## Choosing the strain along [111] under uniaxial stress at which Ga3AlN4 (P-43m) attains a required uniaxial stress

This section looks for the strain along [111] under uniaxial stress at which the uniaxial stress of Ga3AlN4 (P-43m) comes to −1.761 GPa (to within 0.400 GPa). The calculations use PBEsol in VASP. Calculations can be run only at the following settings: -1, -0.5, +0.5 and +1 %.

At −1 %, the starting point, the result is −3.746 GPa. The value so far is too low. Since more stretching needs more tensile stress, the next setting to try is +0.5 %, which gives 1.852 GPa. A linear estimate from the last two runs puts the target at roughly −0.47 %. We therefore run at −0.5 %, the closest available setting, and obtain −1.867 GPa. This is within the tolerance of the target, and the search is complete.

All of the runs set out above are collected in the following table, in the order in which they were made.

```
strain (%)  uniaxial stress (GPa)
−1                         −3.746
0.5                         1.852
−0.5                       −1.867
```